The share of Sc replaced by Zr required for a chosen volume per atom in ScRuP (P-62m)

We wish to determine the share of Sc replaced by Zr for which ScRuP (P-62m) has a volume per atom of 15.02 Å³, allowing a tolerance of 0.02 Å³. Each trial is a calculation with PBE, carried out in Quantum ESPRESSO 7.5. Runs may be carried out at 0, 33.3, 66.7 and 100 %, and at no other settings.

At 66.7 %, the initial run gives 15.25 Å³. This is too high. With a single run the direction is not yet known, so a second run is made at 100 %. It gives 15.35 Å³. Since the last step went the wrong way, we reverse direction and try 33.3 %. This gives 15.13 Å³. We have moved the right way but have not yet gone far enough. A run at 0 % gives 15.02 Å³. This value is close enough to 15.02 Å³, and the search is complete after four runs.